I sought the thickness of a film with (11-20) faces at which the minimum direct gap of LiGaSe2 (R3m) reaches 3.043 eV within 0.080 eV, using MS2 calculations in GPAW 26.7.0. Before these calculations, I had relaxed all structures with PBE. Calculations can be carried out only at the following settings: 4.1, 6.1, 8.1 and 10.1 Å.

My first run used 10.1 Å and gave a value of 1.416 eV.
My first run, at an end of the range of settings, fell short of the target. With every remaining setting on one side of it, I continued with 8.1 Å and obtained 1.745 eV.
I continued in the same direction to 6.1 Å, as the last step had not gone far enough. This yielded 1.827 eV.
The last step moved in the right direction but not far enough, so I went on to 4.1 Å, which gave 3.036 eV.
With 3.036 eV at 4.1 Å, the target of 3.043 eV is met after four runs in total.